# Finding the right biaxial strain in the (001) plane for a chosen volume per atom in Nb6BiSb (Pm-3)

We want the biaxial strain in the (001) plane at which Nb6BiSb (Pm-3) has a volume per atom of 18.120 Å³, to within 0.020 Å³, and we find it with PET-OMAD-S calculations in UPET 0.3.1. Runs are possible at -1.5, -1, -0.5 and 0 %, and at no other settings.

At 0 %, the first calculation comes out at 18.348 Å³.

Physics gives a clear hint here, since stretching a crystal usually gives it more volume. As the value so far is too high, the next step is -0.5 %, which yields 18.227 Å³.

On a straight line through the last two points, the target sits at about -0.94 %. The closest setting available is -1 %, with a result of 18.111 Å³.

This is close enough to the target of 18.120 Å³, and the search stops.